Task: find the pressure at which the density of SiGeO4 (P321) reaches 3.188 g/cm³, within 0.020 g/cm³. Each run calculates the density with PBEsol in Quantum ESPRESSO 7.5. Only the settings 0, 3, 6 and 9 GPa are available for runs.

The search starts at 0 GPa with a result of 2.720 g/cm³. The current value is too low. Since pressure raises the density, the next run uses 6 GPa, which gives 3.066 g/cm³. The last two runs give a linear estimate of about 8.1 GPa, so the next run is at 9 GPa, the nearest available setting. It gives 3.183 g/cm³. That is close enough to 3.188 g/cm³, and no further runs are made.